For ScInO3 (C2/m), we seek the thickness of a film with (100) faces at which the minimum direct gap equals 2.109 eV within 0.004 eV, using LDA calculations in SIESTA. The crystal structures had been relaxed with PBEsol before these calculations. For reference, the available settings are 5.7, 11.5, 17.2 and 23 Å, and no others.

Starting at 5.7 Å, the calculation gives 1.936 eV.
Since the first run already used the outermost setting and fell short, only one side of the range is left to try. With 11.5 Å, the value comes out at 2.078 eV.
That was a step in the right direction, though too short. At 17.2 Å, further along, the result is 2.111 eV.
This falls within the tolerance, so the search is complete.